### Strain along [001] under uniaxial stress as a means of setting the density of ReWMo2O12 (I4mm)

The aim is to find the strain along [001] under uniaxial stress at which ReWMo2O12 (I4mm) has a density of 5.628 g/cm³, to within 0.006 g/cm³. Calculations were carried out with PBEsol in SIESTA 5.4.2. Only the following settings can be computed: -1.2, 0, +1.2 and +2.4 %.

The value obtained at 0 %, the starting point, is 5.708 g/cm³. So far the value is too high. It is known that stretching a crystal usually lowers its density. The search therefore continues with +2.4 %, and the result is 5.627 g/cm³. As this lies within the tolerance around the target value, 5.628 g/cm³, the search stops here after two runs.